We require the biaxial strain in the (0001) plane that brings the mean nearest-neighbour distance of SnS2 (CdI2 type) to 2.5832 Å (tolerance 0.0010 Å). Runs were made with VASP 6.6.1 at the PBE+rVV10L level. Only the settings -3, -2, -1 and 0 % are available for calculation.

Starting at -2 %, the value obtained is 2.5729 Å.

With the current result too low, the search moves to -1 %, because stretching a crystal usually moves its atoms apart. The new value is 2.5828 Å.

This is within tolerance of the target, so the search ends after two runs.